Which of these 10 crystals that contain hafnium has a density of 6.599 g/cm³, to within 0.100 g/cm³? We find out by calculating candidates one after another with r2SCAN+D3(BJ) in VASP. Each candidate's mean atomic mass is known beforehand and is listed here.

| candidate | mean atomic mass (u) |
|---|---|
| HfMoS4 (Cm) | 67.11 |
| HfSn2S6 (P-3m1) | 67.59 |
| HfCl4 (P2/c) | 64.06 |
| HfCl3 (P6_3/mcm) | 71.21 |
| HfPtSe4 (C2/m) | 114.91 |
| HfSnSe4 (P-3m1) | 102.18 |
| ZrHf3Se8 (C2/m) | 104.87 |
| Hf3Se5S (P31m) | 106.93 |
| ZrHf2Se3S3 (P3m1) | 86.81 |
| HfW2MoSe8 (P1) | 106.16 |

Among crystals that contain hafnium, those with a higher mean atomic mass mostly have a higher density as well, judging by earlier results. That shapes which candidate we try. For the first candidate, HfCl4, the density is 3.963 g/cm³. The result is below target, so a higher mean atomic mass is called for. HfSnSe4 has 102.18 u and comes out at 6.594 g/cm³. This one is within tolerance: HfSnSe4 comes out at 6.594 g/cm³ against a target of 6.599 g/cm³, found in two runs.